### Search over biaxial strain in the (0001) plane for a target mean nearest-neighbour distance of Ti5C2N3 (R-3m)

The aim was to find the biaxial strain in the (0001) plane at which the mean nearest-neighbour distance of Ti5C2N3 (R-3m) reached 2.0775 Å, within 0.0010 Å. This was answered with LDA calculations in CP2K. The set of settings was fixed in advance at -3, -2, -1 and 0 %, so runs could be made at these values only.

The search began at 0 %, which gave 2.0960 Å. Because stretching a crystal usually moves its atoms apart and the value so far was too high, the setting -1 % was tried next. It gave 2.0865 Å. The last two runs, joined by a straight line, met the target near -1.9 %. The next run used -2 %, as near as was available, and gave 2.0772 Å. With this the target was reached within the tolerance. The search took three runs in total.